## Volume per atom among crystals of space group P6_3mc

The aim is to find, among 9 crystals of space group P6_3mc, one with a volume per atom of 21.43 Å³ within 0.40 Å³. Candidates are calculated one after the other with PBEsol in GPAW. The table below gives the known mean atomic mass of every candidate.

| candidate | mean atomic mass (u) |
|---|---|
| Ga2InSb3 | 103.3 |
| TaC | 96.5 |
| NbSiC2 | 36.3 |
| WC | 97.9 |
| MgZnO2 | 30.4 |
| TiC | 29.9 |
| SiGe | 50.4 |
| SiGe3 | 61.5 |
| ZrSiC2 | 35.8 |

Earlier results for crystals of space group P6_3mc show that those with a higher mean atomic mass mostly have a larger volume per atom. This trend guides the choice of candidates.

A first calculation for Ga2InSb3 gives 30.51 Å³.

The result exceeds the target. The next candidate therefore has a lower mean atomic mass: SiGe3 (61.5 u), which gives 22.14 Å³.

From a straight line through the two latest results, the target corresponds to a mean atomic mass of roughly 58.0 u. Among the remaining crystals, SiGe (50.4 u) is closest. Its result is 21.41 Å³.

The crystal matches the target value 21.43 Å³ within the tolerance, which ends the search.